I looked for a crystal with a minimum direct gap of 1.06 eV, within 0.06 eV, among 14 crystals that contain cobalt, working through them one at a time with PBE in Quantum ESPRESSO.

From earlier calculations, the mean nearest-neighbour distance of each candidate is already known, as the table below shows.

| candidate | mean nearest-neighbour distance (Å) |
|---|---|
| LiCoF4 (P2_1/c) | 1.927 |
| LiCoO2 (P6_3mc) | 1.968 |
| CaCdCo4O8 (F-43m) | 1.976 |
| V2MnCoSb2 (R3m) | 2.471 |
| Li2VCo3O8 (R-3m) | 1.911 |
| ZrCoSb (half-Heusler) | 2.639 |
| Li2NbCo3O8 (R-3m) | 1.929 |
| Zr4Co4Sb3As (P-43m) | 2.603 |
| Li2CoRhO4 (C2/m) | 1.997 |
| CoAgO2 (P6_3/mmc) | 1.981 |
| Zr2Co2SbAs (R3m) | 2.531 |
| ZrCoBi (half-Heusler) | 2.693 |
| Co2SbAsS2 (P2_1) | 2.338 |
| V2MnCoAs2 (R3m) | 2.361 |

Earlier results for crystals that contain cobalt show that those with a larger mean nearest-neighbour distance mostly have a larger minimum direct gap, and I used this to guide the choice.

1. To begin with I took Li2NbCo3O8, which gave 0.91 eV.
2. To bring the value up, the next candidate needed a larger mean nearest-neighbour distance, so I took Li2CoRhO4 (1.997 Å), which gave 1.01 eV.

That matches 1.06 eV, so this crystal is the one the search was after.